# ZnHgS2 (P3m1): setting the mean nearest-neighbour distance by pressure

The question is which pressure brings the mean nearest-neighbour distance of ZnHgS2 (P3m1) to 2.406 Å, within 0.003 Å. Calculations with PET-OMat-S in UPET answer it. The available settings are 0, 1, 2 and 3 GPa. No others can be run.

First setting: 0 GPa. Result: 2.427 Å. The value so far is too high. It is known that pressure usually brings the atoms closer together. This points to 2 GPa. The run there gave 2.401 Å. The target is bracketed by 0 GPa and 2 GPa. The setting 1 GPa sits between them and gives 2.414 Å. The results for 1 GPa and 2 GPa straddle 2.406 Å. These settings are neighbours. Neither result is close enough. 2 GPa gives the nearest value, 2.401 Å. A straight line between the two results meets the target near 1.6 GPa.

Below is the full list of runs, from first to last.

| pressure (GPa) | mean nearest-neighbour distance (Å) |
|---|---|
| 0 | 2.427 |
| 2 | 2.401 |
| 1 | 2.414 |